Task: among 10 crystals of two elements, identify one whose volume per atom is 10.772 Å³ to within 0.900 Å³. The volume per atom is obtained with B1WC calculations in VASP, one crystal at a time. Known values of mean atomic mass for the candidates:

| candidate | structure | mean atomic mass (u) |
|---|---|---|
| GeTe | R3m | 100.11 |
| ScN | zinc blende | 29.48 |
| SiC | P6_3mc | 20.05 |
| GaSb | zinc blende | 95.74 |
| InN | zinc blende | 64.41 |
| SiC | P4_2/mnm | 20.05 |
| CdTe | wurtzite | 120.00 |
| HgTe | zinc blende | 164.09 |
| CdTe | zinc blende | 120.00 |
| ZnO | wurtzite | 40.69 |

For crystals of two elements, earlier results show the volume per atom is mostly larger where the mean atomic mass is higher. That points the way.

We begin with ScN, which gives 14.194 Å³.

Too high. We therefore take SiC (P6_3mc), whose mean atomic mass is lower (20.05 u), and obtain 10.218 Å³.

This crystal therefore meets the requirement, which ends the search.